My goal was a density of states near the Fermi level of 1.49 states/eV per atom for NiPt (P4/mmm), within 0.01 states/eV per atom, by adjusting the thickness of a film with (110) faces. I did the calculations in the unnamed code at the PBE level. Runs are possible only at 5.8, 7.7, 9.6 and 11.5 Å.

My first run, at 9.6 Å, gave 1.59 states/eV per atom.

That is too high, and from one run I couldn't tell which way to go, so I tried 11.5 Å next. It gave 1.49 states/eV per atom. Close enough to the target, so I stopped here.